Of 9 crystals that contain nitrogen, one with an effective hole mass of 2.635 mₑ, within 0.060 mₑ, is sought. Each candidate is calculated in turn with GLLB-SC in GPAW. The geometries used here come from a relaxation with LDA. For each candidate, the band gap is already available from earlier calculations:

| candidate | band gap (eV) |
|---|---|
| TiSi5N8 (I-4) | 4.5 |
| ScN (P6_3/mmc) | 1.8 |
| Si2N2O (Cmc2_1) | 8.2 |
| GaInN2 (Pmc2_1) | 1.5 |
| Ge2SiN4 (P2_1/m) | 4.9 |
| ScAl5N6 (R3) | 6.4 |
| SnH5CI2BrN2 (Pm) | 0.9 |
| Ga3AlN4 (P3m1) | 4.0 |
| GaN (wurtzite) | 3.4 |

In earlier results for crystals that contain nitrogen, the effective hole mass is mostly larger where the band gap is larger. This is used to select among the candidates. The first candidate is TiSi5N8. Its effective hole mass: 1.464 mₑ. The result falls short of the target. Next: Si2N2O, whose band gap is larger (8.2 eV). Result: 2.672 mₑ. This crystal is the one sought, and the search ends.